Screening crystals that contain aluminium for a target band gap

Calculations with PBEsol+D3(BJ) in GPAW were run on one candidate at a time to find which of 9 crystals that contain aluminium had a band gap of 0.838 eV, within 0.100 eV. The crystal structures had been relaxed with PBE before these calculations. Each candidate is listed below with its mean atomic mass, which was known before the search.

| candidate | structure | mean atomic mass (u) |
|---|---|---|
| AlInI6O18 | P3 | 45.8 |
| Al2Ga2InAs4P | Cm | 63.9 |
| AlGa2In2SbAs4 | Cm | 81.8 |
| Al2Ga3As3P2 | Imm2 | 55.0 |
| Al3Cu2 | P-3m1 | 41.6 |
| Al2In2SbAs2P | C2 | 73.3 |
| ZnAl6SiN8 | Pm | 23.0 |
| AlGa5P6 | Cm | 46.8 |
| AlInSbP | R3m | 73.6 |

Earlier results for crystals that contain aluminium showed that those with a higher mean atomic mass mostly had a smaller band gap. This guided the choice of candidates.

Starting with AlGa2In2SbAs4, the result was 0.000 eV. Being too low, the value called for a crystal with a lower mean atomic mass. Al2In2SbAs2P, at 73.3 u, was chosen and gave 0.481 eV. The last two results, joined by a straight line, suggested a mean atomic mass of about 67.0 u. The next run was therefore for Al2Ga2InAs4P, at 63.9 u, and gave 0.651 eV. A straight line through the last two results put the target at a mean atomic mass of about 53.6 u. Of the remaining candidates, Al2Ga3As3P2 came nearest, with 55.0 u, and it gave 1.201 eV. Outcome of the search: no match. Following the results and the rule used to choose candidates, the mean atomic mass of the wanted crystal was expected to lie between 55.0 u and 63.9 u. No untried candidate was in that window. The closest value, 0.651 eV, came from Al2Ga2InAs4P.